This entry tracks a search over strain along [100] under uniaxial stress for V2Al5 (P4/mbm). The target is a volume per atom of 15.71 Å³ within 0.01 Å³, and each run uses MACE-MPA-0 in MACE. Available settings for the runs: -1, -0.5, 0, +0.5 and +1 %, and no others.

Starting point -1 % yields 15.66 Å³.

Current result is too low, and stretching a crystal usually gives it more volume. That points to -0.5 %, which comes out at 15.71 Å³.

Close enough to 15.71 Å³. Done after two runs.